The heat capacity at 300 K of ZnSe (zinc blende) is to be brought to 22.62 J/(K·mol of atoms), within 0.20 J/(K·mol of atoms), by adjusting the share of Se replaced by O. Each run is a PET-OMAD-S calculation in UPET. Results can be obtained at 0, 25, 50, 75 and 100 % and at no other setting.

The search begins at 25 %, which gives 23.19 J/(K·mol of atoms). The value exceeds the target. As one run does not reveal the direction, 50 % is tried next, giving 22.49 J/(K·mol of atoms). The result meets the target within the tolerance, and the search stops here, after two runs. The runs, interpolated, put exactly 22.62 J/(K·mol of atoms) at a setting of about 45.4 %.